This entry records a search among 11 crystals that contain lead for one with a mean nearest-neighbour distance of 2.2396 Å, to within 0.0300 Å. Candidates are calculated one after another using PBE in CP2K. For all candidates, the mean atomic mass is available in advance. The values are as follows.

| candidate | structure | mean atomic mass (u) |
|---|---|---|
| Au2PbSb2 | Cmcm | 169 |
| SnPb2S4 | Ama2 | 94 |
| SnPb3Se4 | P4/mmm | 132 |
| Mo3Ge2PbC2 | Cmm2 | 83 |
| KCuPbN2 | P-4m2 | 68 |
| PbSb2O6 | P-31m | 61 |
| HfNiPb | half-Heusler | 148 |
| Ti3Pb | P6_3/mmc | 88 |
| ZrSiPbO6 | P2 | 47 |
| TiPbSO2 | P4/mmm | 64 |
| Ca2TiPbO6 | P4/mmm | 43 |

Among crystals that contain lead, a higher mean atomic mass has in earlier results mostly gone with a larger mean nearest-neighbour distance, and the selection is made accordingly.

For Ca2TiPbO6, the first candidate, the calculation gave 2.1399 Å. The result falls short of the target. The next candidate is therefore ZrSiPbO6, whose mean atomic mass is higher at 47 u. Its result was 1.7920 Å. Against expectation, ZrSiPbO6 gave a result further from the target. The mean atomic mass does not account for everything, and the search goes on. As the value is too low, the search moved to a higher mean atomic mass, choosing Ti3Pb (88 u). The calculation gave 2.9173 Å. Drawing a straight line through the previous two results pointed to a mean atomic mass of about 63 u. Among those left, TiPbSO2 (64 u) was closest. Its result was 2.2574 Å. The result matches the target of 2.2396 Å, so this is the crystal that was looked for. The search took four runs.